The question is which of 14 crystals of three elements has a minimum direct gap of 2.85 eV, within 0.20 eV. To answer it, the minimum direct gap is calculated with mBJ in VASP 6.6.1, one candidate after the other. Structural relaxation was done beforehand, with PBEsol.

For every candidate, the mean atomic mass is known in advance and given below.

<table>
<tr><th>candidate</th><th>structure</th><th>mean atomic mass (u)</th></tr>
<tr><td>SrSb2O6</td><td>P-31m</td><td>47.5</td></tr>
<tr><td>Mg2SiO4</td><td>spinel</td><td>20.1</td></tr>
<tr><td>GaAlP2</td><td>Cm</td><td>39.7</td></tr>
<tr><td>HfSn3O8</td><td>P-4m2</td><td>55.2</td></tr>
<tr><td>Si2CO6</td><td>C2</td><td>18.2</td></tr>
<tr><td>SiSn3O8</td><td>P2</td><td>42.7</td></tr>
<tr><td>BaTiO3</td><td>cubic perovskite</td><td>46.6</td></tr>
<tr><td>ScAgTe2</td><td>R3m</td><td>102.0</td></tr>
<tr><td>Zn3CdS4</td><td>P-43m</td><td>54.6</td></tr>
<tr><td>MgTiO3</td><td>R-3c</td><td>24.0</td></tr>
<tr><td>ScGaN2</td><td>P3m1</td><td>35.7</td></tr>
<tr><td>Mg4CdO5</td><td>Immm</td><td>29.0</td></tr>
<tr><td>LiNbO3</td><td>R3c</td><td>29.6</td></tr>
<tr><td>MgCd3Se4</td><td>P-43m</td><td>84.7</td></tr>
</table>

The choice here is guided by earlier results for crystals of three elements: a higher mean atomic mass mostly comes with a smaller minimum direct gap.

The search begins with MgCd3Se4. Its minimum direct gap is 2.41 eV.

The value falls short of the target, so the next choice is HfSn3O8, whose mean atomic mass is lower at 55.2 u. Its result is 2.82 eV.

This crystal is the one that was looked for, and the search ends here.